Crystals that contain oxygen: search by minimum direct gap

Which of 17 crystals that contain oxygen has a minimum direct gap of 3.0 eV, within 0.2 eV? We calculate the minimum direct gap one candidate at a time with PBE0 in the unnamed code. We take the structures from an earlier relaxation with PBEsol.

The table lists the mean atomic mass of each candidate, which is already known.

| candidate | structure | mean atomic mass (u) |
|---|---|---|
| Lu2Zr2O7 | Fd-3m | 59 |
| Sr2ZrTiO6 | P4/mmm | 41 |
| Nb4Ag2O11 | C2/m | 45 |
| HfSnO4 | P4/mmm | 60 |
| Hf2TiO6 | Immm | 56 |
| ScAsO4 | I-4 | 31 |
| Li2Cu2TeO6 | C2/m | 33 |
| TiSiSn2O8 | P3m1 | 37 |
| Hf2SnO6 | Immm | 64 |
| BaSc2ZrO6 | P4/mmm | 41 |
| Ca2SiO4 | P2_1/c | 25 |
| Li2NbVO6 | R-3 | 25 |
| Sb2O3 | P-3m1 | 58 |
| ZrHfO4 | P-4m2 | 56 |
| W3SeO12 | Pmm2 | 51 |
| Si2GeO6 | C222 | 25 |
| SrSc2ZrO6 | R32 | 36 |

Among crystals that contain oxygen, a higher mean atomic mass mostly goes with a smaller minimum direct gap, according to earlier results. This guides which candidate we try.

For Sr2ZrTiO6, the first candidate, we get 4.8 eV.

The result is too high. Next comes ZrHfO4, whose mean atomic mass is higher at 56 u, and it yields 6.8 eV.

For ZrHfO4, the value goes the wrong way, which shows that the mean atomic mass is not all that counts. We need a lower result, so we take HfSnO4, with a higher mean atomic mass of 60 u. The calculation gives 3.2 eV.

This crystal matches the target of 3.0 eV, and the search ends.